At which pressure does the lattice parameter c of Ti4Co7Si3Ge3 (R3m) come to 6.551 Å, within 0.005 Å? This is answered with MACE-MPA-0 in MACE 0.3.16. Runs are available only at 0, 2, 4 and 8 GPa.

The first run, at 8 GPa, gives 6.457 Å. The next run uses 2 GPa and gives 6.524 Å. This choice follows from the last result, which was too low, and from the fact that pressure usually shortens the lattice parameters. A linear estimate from the last two runs puts the target near -0.4 GPa. The closest available setting is 0 GPa, which gives 6.550 Å. This meets the target of 6.551 Å within the tolerance. The search is complete.